# Setting the density of HfSnS4 (P2/m): a search over biaxial strain in the (100) plane

The question is which biaxial strain in the (100) plane brings the density of HfSnS4 (P2/m) to 5.43 g/cm³, within 0.01 g/cm³. Calculations with SevenNet-l3i5+D3(BJ) in SevenNet 0.13.0 answer it. The available settings are limited to -1.5, 0, +1.5 and +3 %.

At 0 % the result is 5.33 g/cm³. Current result: too low. Because stretching a crystal usually lowers its density, the search moves to -1.5 %. Result: 5.43 g/cm³. The result lies within tolerance. Total: two runs.